Calculations with PBEsol in VASP are used to find the pressure at which ScAl2BiO6 (I-42m) has a band gap of 2.74 eV, within 0.01 eV. Calculations can be carried out at 0, 2, 4 and 8 GPa and at no other settings.

The initial calculation is performed at 0 GPa and yields 2.64 eV. The first run was made at one end of the available settings, and its value was too low. Only settings on one side remain, so 2 GPa was run next. It gave 2.67 eV.

A straight line through the last two runs reaches the target at about 6.7 GPa. The nearest available setting, 8 GPa, gives 2.74 eV. This lies within the tolerance of the target, and the search is stopped here.